## Setting the uniaxial stress of ZnSnP2 (I-42d) by strain along [001] under uniaxial stress

Which strain along [001] under uniaxial stress gives ZnSnP2 (I-42d) a uniaxial stress of 2.34 GPa? A deviation of up to 0.20 GPa is accepted. The uniaxial stress is calculated with PBE+D3(BJ) in SIESTA 5.4.2. The choice of setting is limited to -3, -1.5, +1.5 and +3 %.

At +1.5 %, the result is 1.08 GPa. So far the result is too low. We know that more stretching needs more tensile stress. That points to +3 %, which gives 2.29 GPa. That is within the tolerance, so no further run is needed. Total: two runs.